**Tuning the change in volume per atom of Re (hcp) by pressure**

This section finds, by PBEsol calculations in GPAW, the pressure at which the change in volume per atom of Re (hcp) comes within 0.090 % of -2.330 %. Calculations are available only at 2.5, 5, 7.5 and 10 GPa.

The search begins at 7.5 GPa with a result of -1.820 %.
The value exceeds the target. One run does not show which way to go, so the next is at 5 GPa, giving -1.234 %.
By a linear estimate from the two latest runs, the target lies at about 9.7 GPa. The run is made at 10 GPa, the nearest possible setting, and gives -2.389 %.
This is within the tolerance of the target, and the search ends.